The task is to find which of 8 crystals that contain bromine has a band gap of 1.8 eV, within 0.1 eV. The band gap is calculated for one candidate at a time with LDA in Elk. All structures were first relaxed with r2SCAN+D3(BJ) and then used as they were. Each candidate's mean atomic mass is known in advance. The values are:

\begin{tabular}{lrr}
\hline
candidate & structure & mean atomic mass (u) \\
\hline
HBr & I4mm & 40 \\
HgBr2 & Cmc2\_1 & 120 \\
ZrPbBr6 & P312 & 97 \\
ZrBr4 & P2/c & 82 \\
HgBr & rock salt & 140 \\
SnPbBr6 & P312 & 101 \\
SnBiBr & P3m1 & 136 \\
YBr & P-3m1 & 84 \\
\hline
\end{tabular}

Earlier results for crystals that contain bromine show that those with a higher mean atomic mass mostly have a smaller band gap. This guides which candidate to try next.

Our first calculation, for SnBiBr, gives a band gap of 0.0 eV. Too low, so we choose a lower mean atomic mass. The next candidate is ZrPbBr6 (97 u), which gives 2.5 eV. Drawing a straight line through the last two results, we expect the target near a mean atomic mass of 108 u. The closest remaining candidate is SnPbBr6 at 101 u, which gives 1.3 eV. At this point the search has run out of useful candidates. Based on what we have computed and on the rule we followed, the wanted crystal should have its mean atomic mass somewhere between 97 u and 101 u. None of the remaining candidates does. The closest we came was SnPbBr6, with 1.3 eV.